# Transverse strain of HfTa5C6 (P-3m1) as a function of strain along [0001] under uniaxial stress

Task: find the strain along [0001] under uniaxial stress at which HfTa5C6 (P-3m1) has a transverse strain of 0.717 %, give or take 0.070 %. Each run uses PET-OMat-S in UPET. The available settings are -2.4, -1.2, +1.2 and +2.4 %. No others can be run.

At -1.2 %, the starting point, the value is 0.337 %. So far the value is too low. Since a crystal that is stretched in one direction usually shrinks across it, the search moves to -2.4 %. The result is 0.684 %. This meets the target of 0.717 %. We stop here.